## Finding the biaxial strain in its plane that gives GeS (single layer) a chosen band gap

The task is to find the biaxial strain in its plane at which GeS (single layer) has a band gap of 1.96 eV, give or take 0.01 eV. We use r2SCAN in VASP 6.6.1 and try one setting after another. It is important to know that the atomic positions and cell shapes came from an earlier relaxation with PBE. Only -0.75, 0, +0.75 and +1.5 % are available as settings for the runs, and any answer must be chosen from among them.

To get started, we calculate at 0 % and obtain 2.07 eV. So far the result is too high. With only one point we do not know which way the setting should move, so a second run at +1.5 % follows, giving 2.18 eV. That change moved the value away from the target. We therefore turn around and try -0.75 %, which gives 1.96 eV. The result lies within the tolerance, which means the search is finished. Reaching 1.96 eV took three runs.